## Tuning the mean nearest-neighbour distance of MgGe2SnN4 (Cm) by varying the pressure

We look for the pressure that brings the mean nearest-neighbour distance of MgGe2SnN4 (Cm) to 1.886 Å, with a tolerance of 0.003 Å, using PET-MAD-S 1.6 calculations in UPET 0.3.1. The set of available settings is limited to 0, 5, 10 and 20 GPa.

The first run, at 0 GPa, gives 1.906 Å.

At this stage the value is too high. We know that pressure usually brings the atoms closer together, so we move to 5 GPa and obtain 1.887 Å.

The target of 1.886 Å is met within the tolerance, and the search ends here.